### Using the strain along [110] under uniaxial stress to reach a given transverse strain for BP (zinc blende)

The task is to find the strain along [110] under uniaxial stress at which BP (zinc blende) has a transverse strain of -0.21 %, within 0.02 %. The calculations are carried out with optPBE-vdW in VASP. Calculations are possible at -2, -1, +1 and +2 %, but not at any setting in between.

At +1 %, the first calculation gives -0.11 %. Our value is too high. It is known that a crystal that is stretched in one direction usually shrinks across it, so the search continues with +2 %. This gives -0.22 %. As this falls within the tolerance, we stop the search, having made two runs in total.